We are given 8 films that contain scandium. We look for one whose band gap equals 2.580 eV to within 0.100 eV. Each candidate is calculated separately with LDA in CP2K.

The table lists the mean nearest-neighbour distance of each candidate. These values come from earlier calculations.

<table>
<tr><th>candidate</th><th>crystal structure</th><th>film</th><th>mean nearest-neighbour distance (Å)</th></tr>
<tr><td>KScO2(11-20)</td><td>R-3m</td><td>8.0 Å</td><td>2.17</td></tr>
<tr><td>ScNi2Sb(110)</td><td>Heusler</td><td>4.4 Å</td><td>2.47</td></tr>
<tr><td>Sc2Al5Ga3N10(11-20)</td><td>–</td><td>8 Å, Sc at the surface</td><td>1.87</td></tr>
<tr><td>YSc2N3(010)</td><td>Immm</td><td>6.9 Å</td><td>2.22</td></tr>
<tr><td>ScAl5O9(0001)</td><td>–</td><td>13 Å, Sc at the surface</td><td>1.84</td></tr>
<tr><td>ScSe(11-20)</td><td>NiAs type</td><td>7.5 Å</td><td>2.61</td></tr>
<tr><td>ScS(110)</td><td>–</td><td>9 Å, Sc at the surface</td><td>2.49</td></tr>
<tr><td>Sc2InN3(010)</td><td>Immm</td><td>9.1 Å</td><td>2.19</td></tr>
</table>

Earlier results for films that contain scandium show a trend. Those with a larger mean nearest-neighbour distance mostly have a smaller band gap. We use this to guide the choice.

1. First we take ScSe(11-20). Its band gap is 0.000 eV.
2. The last result lies below the target. We pick Sc2Al5Ga3N10(11-20), since its mean nearest-neighbour distance of 1.87 Å is smaller. Its result is 2.322 eV.
3. Too low. Next comes ScAl5O9(0001), with a smaller mean nearest-neighbour distance of 1.84 Å. It yields 2.481 eV.

That is close enough to 2.580 eV. This crystal is our answer.